## A crystal among crystals that contain iridium with the target longitudinal speed of sound

My goal was to find, among 12 crystals that contain iridium, one whose longitudinal speed of sound comes to 5.16 km/s within 0.03 km/s. I ran PET-OMat-S calculations in UPET 0.3.1 for one candidate at a time. These are the candidates, each with its known mean atomic mass:

```
candidate       structure  mean atomic mass (u)
IrRuW2O10              Cm                 58.64
Ni2CuIr              Pmmm                 93.29
TiIrGe2            Pmn2_1                 96.34
CuPtIrRu             P4mm                137.98
AlCoNiIr             Pmmm                 84.21
Pt3IrSi2Ge2            Pm                122.36
CoIr2Sn3             Cmmm                133.25
Ni2Cu2Ir           I4/mmm                 87.34
NiCu3Pt2Ir3          P31m                135.13
CuPtIr       half-Heusler                150.28
Ni2AgIr3             P3m1                133.65
AlCo2Ir              Immm                 84.27
```

The choice was guided by earlier results on crystals that contain iridium: those with a higher mean atomic mass mostly have a lower longitudinal speed of sound.

First up was CuPtIrRu, at 4.87 km/s. Too low. Next I took Pt3IrSi2Ge2, whose mean atomic mass is lower (122.36 u), and got 4.46 km/s. Pt3IrSi2Ge2 went the wrong way, contrary to what I expected from its mean atomic mass. So mean atomic mass is only part of the picture, and I continued. As the last result was too low, the search moved to a lower mean atomic mass and took Ni2Cu2Ir (87.34 u), giving 4.88 km/s. A linear estimate from the two latest results gives a mean atomic mass near 63.99 u. I picked IrRuW2O10, whose mean atomic mass of 58.64 u is closest, and found 6.47 km/s. Joining the last two results with a straight line, I expected the target at a mean atomic mass of roughly 82.29 u. So I took AlCoNiIr (84.21 u) and got 5.17 km/s. That makes this the crystal I was after, matching 5.16 km/s closely enough.